**Search among sheets that contain lead for a specified minimum direct gap**

To find which of 11 sheets that contain lead reaches a minimum direct gap of 2.10 eV (within 0.09 eV), candidates were run one by one with LDA in CP2K.

From earlier calculations, the mean nearest-neighbour distance of each candidate is:

| candidate | form | mean nearest-neighbour distance (Å) |
|---|---|---|
| MgPbO2 | single layer | 2.07 |
| PbO | 2 layers | 2.19 |
| SnPbO2 | 2 layers | 2.23 |
| ZnPbTe2 | 3 layers | 2.71 |
| Sn3PbO4 | 2 layers | 2.19 |
| PbSb2Te4 | 2 layers | 3.06 |
| PbBi2Te4 | 2 layers | 3.09 |
| Pb4SeS3 | single layer | 2.72 |
| ZrPbS2F2 | single layer | 2.38 |
| CdPbO2 | single layer | 2.21 |
| TiPbI3Cl3 | 2 layers | 2.55 |

Among sheets that contain lead, a larger mean nearest-neighbour distance has mostly gone with a smaller minimum direct gap in earlier results, and the search uses this as a guide.

1. The first candidate is PbBi2Te4, and its minimum direct gap comes out as 0.54 eV.
2. That is too low, so a crystal with a smaller mean nearest-neighbour distance is next: TiPbI3Cl3, with a mean nearest-neighbour distance of 2.55 Å. It gives 1.12 eV.
3. Next, PbO, picked for its smaller mean nearest-neighbour distance of 2.19 Å because the last value was too low. It returns 2.57 eV.
4. Drawing a straight line through the last two points places the target near a mean nearest-neighbour distance of 2.31 Å. ZrPbS2F2 (2.38 Å) is nearest among those left and gives 2.07 eV.

Since this crystal fits, the search stops after four runs.